The question addressed is at which biaxial strain in the (001) plane the volume per atom of Sb4Te3Se2S (Cm) comes to 27.94 Å³, within 0.07 Å³. It is answered with PBE+D3(BJ) calculations in VASP. Runs are restricted to -2, -1, 0, +1 and +2 %.

A first run is made at 0 % and gives 28.32 Å³. The value obtained so far is too high. Since stretching a crystal usually gives it more volume, -2 % was run next, and 27.65 Å³ was obtained. A linear estimate from the last two runs places the target at about -1.1 %. The run is made at -1 %, the nearest available setting, and gives 27.98 Å³. The target of 27.94 Å³ is thereby met within the tolerance. No further runs are needed.